**Adjusting thickness of a film with (11-20) faces to reach a target band gap in MgCdSeS (P3m1)**

The task is to find the thickness of a film with (11-20) faces that brings the band gap of MgCdSeS (P3m1) to 3.55 eV within 0.02 eV. To this end, calculations were performed with PBE0@PBE in GPAW 26.7.0. The geometries were not relaxed in the present calculations. They had been relaxed earlier with r2SCAN. The runs are restricted to 6.2, 8.3, 10.4 and 12.5 Å, and no other settings are available.

The initial run was made at 12.5 Å and produced 3.44 eV.

The starting setting was the most extreme one available. Its value fell short of the target. Settings on the far side do not exist, so the search moved the other way. With 8.3 Å, the value is 3.74 eV.

Since the target falls between the values obtained at 8.3 Å and 12.5 Å, an intermediate setting, 10.4 Å, was chosen next. The result was 3.54 eV.

The search is therefore complete, having required three runs in total.

For reference, all runs reported so far are summarised in the table below, in order of execution.

```
thickness (Å)  band gap (eV)
12.5                    3.44
8.3                     3.74
10.4                    3.54
```